# Searching crystals that contain tin for a wanted Young's modulus

I looked for a Young's modulus of 218.9 GPa, within 7.0 GPa, among 11 crystals that contain tin. Each candidate was calculated in turn, using PET-MAD-S 1.6+D3(BJ) in UPET 0.3.1.

Here is the volume per atom of each candidate from earlier calculations.

```
candidate   structure  volume per atom (Å³)
Pt2SnSe4S2         C2                22.395
PtSn3S8         P-3m1                21.708
Nb2Sn3S10        C2/m                22.122
Si8GeSnC10         Pm                10.963
GeSn2Se3S3       P31m                23.454
Mg2SiSnN4         I-4                12.072
TiSn2Se2S4      P-3m1                22.800
HfSnS4           Imma                22.890
ZnSnSe2           R3m                27.298
Sn2Se3S          P3m1                25.236
ZrSnSe3S           Cm                25.413
```

The choice follows a trend seen for crystals that contain tin: where the volume per atom is larger, the Young's modulus is mostly lower. Si8GeSnC10 came first, with a result of 382.1 GPa. The value was too high, so the next candidate needed a larger volume per atom. Nb2Sn3S10 has 22.122 Å³. Its result was 58.9 GPa. That is too low, so I picked a crystal with a smaller volume per atom: Mg2SiSnN4, at 12.072 Å³. It gave 218.2 GPa. This one fits, so I stopped here.